# Reaching a chosen volume per atom in Ba3ZrTi2O9 (P4mm) by adjusting the biaxial strain in the (001) plane

Using SevenNet at the SevenNet-l3i5 level, we search for the biaxial strain in the (001) plane that brings the volume per atom of Ba3ZrTi2O9 (P4mm) to 14.27 Å³ within 0.02 Å³. We considered exclusively the values -2, -1, 0, +1 and +2 %.

The first run, at 0 %, gives 14.02 Å³. Because stretching a crystal usually gives it more volume, a result that is too low points to +1 % as the next setting. This run gives 14.12 Å³. From a straight line through the two latest results, the target lies near +2.5 %. We use +2 %, the closest setting, and obtain 14.27 Å³. Agreement with the target of 14.27 Å³ is within the tolerance, which concludes the search after three runs.